## Dependence of the volume per atom of ZnNi2O4 (spinel) on biaxial strain in the (111) plane

The aim was to find the biaxial strain in the (111) plane for which the volume per atom of ZnNi2O4 (spinel) equals 10.282 Å³ within 0.020 Å³. All runs used PBE in VASP. Calculations are available only at the following settings: 0, +1.2, +2.4 and +3.6 %.

The first setting, +3.6 %, gives a value of 10.558 Å³.

It is known that stretching a crystal usually gives it more volume. As the value so far was too high, the search moved to +1.2 %, where the result was 10.276 Å³.

This lies within the tolerance of the target value, and the search therefore stops here.